### Biaxial strain in its plane as a control on the electron affinity of InSe (single layer)

The aim here is to find the biaxial strain in its plane at which InSe (single layer) attains an electron affinity of 4.27 eV, to within 0.02 eV. The electron affinity is computed with HSE06@PBE in GPAW 26.7.0. Before these calculations, the crystal structures had been relaxed with PBE. No settings other than -1.5, -0.75, 0, +0.75 and +1.5 % were considered in the runs.

The search opens with a run at +0.75 %, which gives 4.47 eV. This is too high, and a single run does not show which way to go, so a second run is made at -0.75 %. It gives 4.27 eV. The value falls within the tolerance, and the search stops here, having used two runs.